Searching crystals of three elements for a crystal with a given elastic constant C33

We calculate the elastic constant C33 of 11 crystals of three elements one by one with PET-OMat-S in UPET until one reaches 69 GPa within 10 GPa. The candidates and their volumes per atom, known from earlier calculations, appear in the table.

\begin{tabular}{lrr}
\hline
candidate & structure & volume per atom (Å³) \\
\hline
ZrV2H4 & I4\_1/a & 8.4 \\
Al6CoRh & P-6m2 & 14.9 \\
FeCu3Si4 & R3 & 12.4 \\
MgTl2C2 & P-3m1 & 17.3 \\
NbSnH4 & R-3m & 9.1 \\
Hf2CrN3 & P-3m1 & 10.6 \\
CrMoB4 & P-6m2 & 8.5 \\
Co3PtSi4 & R3 & 11.8 \\
Mn3Au3O8 & R32 & 13.3 \\
Co3Ni2Si10 & I4/mmm & 12.9 \\
Ti3NbN4 & R-3m & 10.0 \\
\hline
\end{tabular}

The search relies on earlier results for crystals of three elements, in which a larger volume per atom mostly comes with a lower elastic constant C33.

Our first calculation, for Mn3Au3O8, yields an elastic constant C33 of 125 GPa.

Too high. We therefore turn to Al6CoRh, whose volume per atom is larger at 14.9 Å³, and obtain 254 GPa.

For Al6CoRh, the value moves the wrong way despite its volume per atom. So volume per atom is not the only factor, and the search continues. To bring the value down, we take MgTl2C2, a crystal with a larger volume per atom of 17.3 Å³. The result is 65 GPa.

With this result the crystal matches 69 GPa, and the search stops after three runs.